A target band gap sought within crystals that contain silicon

The aim is to identify, among 9 crystals that contain silicon, one whose band gap equals 1.8 eV within 0.2 eV. Each candidate is calculated separately in VASP using HSE06. Earlier calculations provide the mean nearest-neighbour distance for every candidate, as given in the following table.

| candidate | structure | mean nearest-neighbour distance (Å) |
|---|---|---|
| HfSiS4 | I4_1/amd | 2.198 |
| Cd4SiSnO8 | P2/m | 2.032 |
| Li8SiSnO8 | Amm2 | 1.843 |
| Si7C | Pmm2 | 2.134 |
| Cd4SiGe3As4P4 | P1 | 2.394 |
| SiN2 | Pa-3 | 1.598 |
| Ag2HgSiTe3O | Cm | 2.292 |
| SiPbO4 | F-43m | 1.671 |
| CoSi2 | fluorite | 2.291 |

Earlier results for crystals that contain silicon show that those with a larger mean nearest-neighbour distance mostly have a smaller band gap. This trend guides the choice of the next candidate. Li8SiSnO8 is taken as the starting candidate, and its band gap is found to be 5.3 eV. That is too high, so the next candidate has a larger mean nearest-neighbour distance: CoSi2, at 2.291 Å. It gives 0.0 eV. The straight line defined by the last two results meets the target at a mean nearest-neighbour distance of approximately 2.139 Å. The next calculation is therefore for Si7C, whose mean nearest-neighbour distance of 2.134 Å is the closest available, and it gives 0.2 eV. This lies below the target. With its smaller mean nearest-neighbour distance of 2.032 Å, Cd4SiSnO8 is calculated next and gives 2.2 eV. The search ends here without a match. Judging by the results obtained so far and by the rule that guided the search, the crystal sought should have a mean nearest-neighbour distance between 2.032 Å and 2.134 Å, yet none of the candidates not yet computed falls within that interval. The closest value found was that of Cd4SiSnO8, at 2.2 eV.